# Solution: choosing the biaxial strain in the (0001) plane that gives In2AgAu2 (P3m1) its wanted mean nearest-neighbour distance

For In2AgAu2 (P3m1), find the biaxial strain in the (0001) plane at which the mean nearest-neighbour distance comes to 2.942 Å within 0.003 Å. Each run is a calculation with PBE+D3(BJ) in VASP. Runs can be done only at 0, +1.5, +3 and +4.5 %.

Run one is made at 0 % and gives 2.948 Å.

At the outermost setting the value was already too high. The remaining settings therefore all lie on one side, and +3 % comes next, giving 2.914 Å.

The target lies between the results at 0 % and +3 %, so +1.5 %, between the two, comes next and gives 2.941 Å.

This is within the tolerance, so the search ends here.

An interpolation between the runs puts exactly 2.942 Å at about +1.29 %.